## The density of AlInSn2O6 (R3) as a function of the biaxial strain in the (0001) plane

The question is this. At which biaxial strain in the (0001) plane does the density of AlInSn2O6 (R3) reach 6.462 g/cm³, within 0.006 g/cm³? Calculations with PBEsol in VASP 6.6.1 will answer it. Calculations are available only at the following settings: -1, -0.5, 0, +0.5 and +1 %.

We begin at 0 %. The result is 6.403 g/cm³. So far the result is too low. It is known that stretching a crystal usually lowers its density. The search therefore moves to -1 %. The value there is 6.463 g/cm³.

The target of 6.462 g/cm³ is thus met. The search required two runs. If we interpolate between the runs, exactly 6.462 g/cm³ corresponds to about -0.983 %.